The task is to find the biaxial strain in the (0001) plane at which AlPO4 (P3_121) has a band gap of 5.66 eV, within 0.01 eV, using PBEsol in GPAW 26.7.0. Calculations are available only at -1.6, -0.8, 0, +0.8 and +1.6 %.

At 0 %, the first run gives 5.69 eV. A second run is needed to find the direction, as the value is too high. At +1.6 % it gives 5.62 eV. A straight line through the last two runs reaches the target at about +0.69 %. The nearest available setting, +0.8 %, gives 5.66 eV. This meets the target of 5.66 eV within the tolerance after three runs.